For ZnPbSe2 (R-3m), the density is to be brought to 7.48 g/cm³ within 0.02 g/cm³ by choosing the biaxial strain in the (0001) plane. Runs use SevenNet-l3i5 in SevenNet. The choice is restricted to -3.6, -2.4, -1.2 and 0 %.

First run at 0 %: the result is 7.38 g/cm³. The value so far is too low. Since stretching a crystal usually lowers its density, the next setting is -2.4 %, on the side this points to. It gives 7.59 g/cm³. The last two runs, joined by a straight line, point to about -1.1 %. The run is made at -1.2 %, the nearest setting, and gives 7.48 g/cm³. That meets the target of 7.48 g/cm³ within the tolerance, so no further runs are needed.